Searching crystals of space group P3m1 for a target minimum direct gap

We searched 13 crystals of space group P3m1 for one with a minimum direct gap of 0.97 eV, within 0.07 eV. Each candidate was calculated in turn with PBEsol in GPAW. For each candidate, the formation energy is known from earlier calculations, as shown in the following table.

```
candidate     formation energy (eV/atom)
Mg4CdS5                            -1.27
Zn2Pb2Te2SeS                       -0.34
MgZn2HgS4                          -0.80
Be2Cd4Se3S3                        -0.59
Ge2PbC3                             0.85
Zn6CdHgS8                          -0.70
ZnPb2Se3                           -0.39
Pb3TeSeS                           -0.47
Zn5PbSe6                           -0.57
AlGa5As2P4                         -0.22
AlIn3As3P                          -0.25
Li2BrCl                            -1.76
ZnCdHgTe3                          -0.30
```

For crystals of space group P3m1, earlier results show that the minimum direct gap is mostly smaller where the formation energy is higher. The search made use of this. The first candidate is ZnCdHgTe3. Its minimum direct gap is 0.18 eV. The result falls short of the target. Zn6CdHgS8, with its lower formation energy of -0.70 eV/atom, gives 0.84 eV. A straight line through the last two results points to a formation energy near -0.78 eV/atom. The nearest candidate left is MgZn2HgS4 (-0.80 eV/atom), and it gives 0.99 eV. The result is within the tolerance, so the search ends with this crystal after three runs.